This section identifies which of 9 crystals of two elements has a Young's modulus of 44 GPa, within 4 GPa. The Young's modulus is calculated for one candidate at a time with PET-OMat-S+D3(BJ) in UPET 0.3.1.

The table below lists the mean nearest-neighbour distance of each candidate, taken from earlier calculations.

```
candidate     structure  mean nearest-neighbour distance (Å)
AlSe             P6_3mc                                 2.46
BP                 R-3m                                 1.85
InS                 R3m                                 2.54
BaSe3              Cmcm                                 2.61
NiO2              P-3m1                                 1.87
Cu2S       antifluorite                                 2.37
SiS2          CdI2 type                                 2.30
CaTe2              Pa-3                                 2.91
GaF3               R-3c                                 1.92
```

Earlier results for crystals of two elements show that those with a larger mean nearest-neighbour distance mostly have a lower Young's modulus. This trend guides the choice of candidates.

BP is taken first and gives 354 GPa.

Since the result is too high, CaTe2 is chosen next for its larger mean nearest-neighbour distance (2.91 Å). Its calculation yields 27 GPa.

Since the result is too low, BaSe3 is chosen next for its smaller mean nearest-neighbour distance (2.61 Å). Its calculation yields 20 GPa.

The result for BaSe3 moved away from the target, contrary to the rule of thumb, so the mean nearest-neighbour distance does not determine the outcome alone. The search continues. A result below the target calls for a crystal with a smaller mean nearest-neighbour distance. The next candidate, AlSe (2.46 Å), gives 45 GPa.

This crystal thus meets the target of 44 GPa within the tolerance and ends the search after four runs.